**Adjusting share of Zn replaced by Cd to set the band gap of ZnTe (zinc blende)**

Calculations with LAK in VASP were used to find the share of Zn replaced by Cd that brings the band gap of ZnTe (zinc blende) to 1.43 eV within 0.04 eV. The structures used in these calculations had previously been relaxed with PBEsol. Calculations are available only at 0, 25, 50, 75 and 100 %.

A first run was made at 50 %. It gives 1.67 eV. This is above the target. A single run does not show which direction to take, so a second run was made at 100 %, giving 1.45 eV. This meets the target within the tolerance, so the search terminates.